Selection of a crystal with a target minimum direct gap from crystals that contain silicon

Which of 9 crystals that contain silicon has a minimum direct gap of 5.768 eV, within 0.100 eV? The candidates are calculated one by one with optB86b-vdW in VASP 6.6.1. All values refer to crystal structures that had been relaxed with LDA in an earlier step. The following table gives the mean atomic mass of every candidate, which is known in advance.

| candidate | structure | mean atomic mass (u) |
|---|---|---|
| SiGe2SnO8 | Cmm2 | 35.00 |
| ZrSiGe2O8 | Cmm2 | 32.71 |
| HfSiGe2O8 | Cmm2 | 39.99 |
| SiO2 | P4_12_12 | 20.03 |
| ZrSi5N8 | I-4 | 24.55 |
| Os4Si3Ge | R3 | 114.73 |
| Ru4Si3Ge | R3 | 70.15 |
| Si14GeSn | P-42m | 36.53 |
| Si7Ge3 | Cm | 41.45 |

Earlier results for crystals that contain silicon show that those with a higher mean atomic mass mostly have a smaller minimum direct gap. This guides the choice of candidates.

1. Starting with SiGe2SnO8, the calculation gives a minimum direct gap of 2.181 eV.
2. With the value too low, SiO2 is chosen next for its lower mean atomic mass of 20.03 u. Its result is 5.737 eV.

This crystal is therefore the one sought, and the search ends.